Which pressure gives CuPd (CsCl type) a lattice parameter a of 2.935 Å, within 0.004 Å? Each run is an SCAN calculation in GPAW. Runs are limited to 0, 4, 8, 12 and 16 GPa.

At 0 GPa the calculation gives 2.977 Å. So far the result is too high. Because pressure usually shortens the lattice parameters, the search moves to 4 GPa. The result there is 2.956 Å. A straight line through the last two runs reaches the target at about 8.0 GPa. Nearest available setting: 8 GPa, giving 2.937 Å. That is near enough to 2.935 Å, so the search ends after three runs.

Each run from the text above is listed below in the sequence in which it was done.

| pressure (GPa) | a (Å) |
|---|---|
| 0 | 2.977 |
| 4 | 2.956 |
| 8 | 2.937 |